Searching crystals of space group R-3 for a target mean nearest-neighbour distance

The task is to find, among 13 crystals of space group R-3, one with a mean nearest-neighbour distance of 2.0572 Å within 0.0500 Å. Candidates are calculated one after another using PET-OMat-S+D3(BJ) in UPET 0.3.1.

The mean atomic mass needs no calculation, as it is known for all candidates. It is shown in the table below.

```
candidate	mean atomic mass (u)
ZnSnO3	46
In6WO12	56
CdPSe3	76
ZnSnS3	56
KBaI3	111
CdSnS3	65
TiZnO3	32
MgGeO3	29
Se	79
Ba2LaRuO6	61
Li8ZrO6	16
BiI3	147
CrGeTe3	101
```

To guide the choice, we rely on earlier results for crystals of space group R-3: where the mean atomic mass is higher, the mean nearest-neighbour distance is mostly larger as well. The search begins with CrGeTe3, for which the result is 2.5894 Å. The result is above the target, so we move to a crystal with a lower mean atomic mass. We choose Ba2LaRuO6 (61 u), which gives 2.1743 Å. A straight line through the last two results puts the target at a mean atomic mass of about 50 u. Of the remaining candidates, ZnSnO3 comes nearest (46 u), and it gives 2.0455 Å. As this falls within the tolerance, the search ends with this crystal, after three runs in total.